At which pressure does the lattice parameter c of CaCrO4 (I4_1/amd) reach 6.0708 Å, within 0.0080 Å? Calculations with PBEsol in VASP answer this. Each run must use one of the following settings: 0, 2.5, 5 and 10 GPa.

The search starts at 0 GPa with a result of 6.2216 Å.

It is known that pressure usually shortens the lattice parameters. As the value so far is too high, 2.5 GPa is chosen next and yields 6.1805 Å.

A straight line through the last two runs reaches the target at about 9.2 GPa. The nearest available setting, 10 GPa, gives 6.0701 Å.

The result lies within the tolerance of the target, and the search stops after three runs.